The question here is at which biaxial strain in the (0001) plane the maximum zone-centre phonon frequency without LO shift of ZnHgS2 (P3m1) comes to 458.23 cm⁻¹, to within 0.40 cm⁻¹. Calculations with Stillinger-Weber in LAMMPS are used to find it. Keep in mind that runs are possible at -3.6, -2.4, -1.2 and 0 % and at no other settings.

The first run, at 0 %, gives 449.43 cm⁻¹. Since the first run sat at an extreme setting and gave too low a value, only one direction is left to search. The next run used -2.4 %. It gave 456.03 cm⁻¹. Fitting a straight line to the last two points, we expect the target at roughly -3.2 %. The closest available choice, -3.6 %, yields 458.02 cm⁻¹. That lies close enough to the target of 458.23 cm⁻¹, and the search is complete after three runs.